This search goes through 11 crystals of space group Pm-3n to find one with an elastic constant C11 of 239.99 GPa within 10.00 GPa. Candidates are calculated one by one using PET-OMat-S in UPET 0.3.1.

For each candidate, the volume per atom is known from previous calculations:

| candidate | volume per atom (Å³) |
|---|---|
| Nb3Si | 16.848 |
| Nb3Ir | 17.334 |
| Nb3Al | 17.707 |
| Ta3Ga | 17.560 |
| MgNi3O4 | 9.771 |
| OsRe3 | 15.108 |
| TiGe3 | 17.147 |
| NbGe3 | 17.223 |
| Ti3Ge | 16.055 |
| Mn3Ge | 11.722 |
| Ga3Au | 18.759 |

For crystals of space group Pm-3n, earlier results suggest that the volume per atom and the elastic constant C11 move in opposite directions: a larger volume per atom mostly means a lower elastic constant C11. The choice of candidate follows this rule. For NbGe3, the first crystal we try, the result is 216.15 GPa. That is too low, so we move to a crystal with a smaller volume per atom: Nb3Si, at 16.848 Å³. It gives 235.83 GPa. This is the one we were looking for, found after two runs.